Setting the lattice parameter a of Mg3Zn2O5 (I4/mmm) by way of the pressure

At which pressure does the lattice parameter a of Mg3Zn2O5 (I4/mmm) reach 2.970 Å, within 0.005 Å? Calculations with PBE in ABINIT 10.8.3 should answer this. The available settings are 0, 5, 10 and 20 GPa, and no others.

We start at 0 GPa and get 3.029 Å. We are too high at the moment. Since pressure usually shortens the lattice parameters, 10 GPa is the sensible next step. It comes out at 2.973 Å. That is within the tolerance, so the search stops here.